The question is which of 13 crystals that contain silver has a shear modulus of 19.0 GPa, within 1.0 GPa. It is answered by calculating the shear modulus of the candidates one by one, with PET-OMat-S in UPET. The volume per atom of each candidate is known from earlier calculations and is listed in the following table.

```
candidate    structure  volume per atom (Å³)
AgAu3Sn4          P2/m                23.958
Sc2TiNbAg4        Pmm2                18.748
Co2CuAgSn4        P2/m                19.222
NiCu4AgBi2          Pm                16.837
Ag4TeS5           I4/m                19.743
CoAgSn2          P-3m1                20.316
Ag2SeS            R-3m                19.645
Li2AgP        P6_3/mmc                15.641
CuAgHgGeTe4       Ama2                31.580
YInAg             I4mm                23.712
Ta4Co7Ag          C2/m                13.291
MgZrTlAg         F-43m                21.176
CoCu2Ag          P-6m2                13.255
```

For crystals that contain silver, the volume per atom and the shear modulus have mostly moved in opposite directions in earlier results: a larger volume per atom went with a lower shear modulus. The next candidate is chosen on this basis.

1. To begin with, the shear modulus of Co2CuAgSn4 is calculated. It is 33.1 GPa.
2. A larger volume per atom should bring the value down, so MgZrTlAg is chosen, with 21.176 Å³. Its result is 20.6 GPa.
3. This result is too high, so a crystal with a larger volume per atom is chosen next: AgAu3Sn4, whose volume per atom is 23.958 Å³. It gives 18.9 GPa.

This crystal is therefore the one that was looked for, and the search is complete.